The task is to find which of 14 crystals of space group P3m1 that contain phosphorus has a maximum zone-centre phonon frequency without LO shift of 281 cm⁻¹, within 10 cm⁻¹. The maximum zone-centre phonon frequency without LO shift is calculated for one candidate at a time with MACE-MPA-0 in MACE.

The table below gives the mean atomic mass for each candidate.

| candidate | mean atomic mass (u) |
|---|---|
| Ga2BP3 | 41 |
| AlGa3P4 | 45 |
| TiMnAsP | 52 |
| GaB2As2P | 45 |
| CdHgPCl | 95 |
| In6Sb2P3N | 87 |
| VMnAsP | 53 |
| In2SbP | 96 |
| AlIn2As2P | 73 |
| Al2GaInP4 | 45 |
| MgGePN | 35 |
| Ga2PN | 46 |
| Al2In4PN5 | 51 |
| Al3In3P4N2 | 48 |

Earlier results show that maximum zone-centre phonon frequencies without LO shift of crystals of space group P3m1 that contain phosphorus mostly fall as their mean atomic masses rise. The choice of candidates follows this.

1. The first candidate is GaB2As2P. Its maximum zone-centre phonon frequency without LO shift comes out as 512 cm⁻¹.
2. The result exceeds the target. The next candidate has a higher mean atomic mass: AlIn2As2P (73 u), which gives 337 cm⁻¹.
3. From a straight line through the two most recent results, the target lies at a mean atomic mass of about 82 u. The next run is therefore In6Sb2P3N (mean atomic mass 87 u), giving 518 cm⁻¹.
4. The result for In6Sb2P3N does not follow the trend in mean atomic mass. The search is continued with this in mind. Since the value is above the target, In2SbP is chosen next for its higher mean atomic mass of 96 u. It yields 283 cm⁻¹.

This is the required crystal. The search is complete after four runs.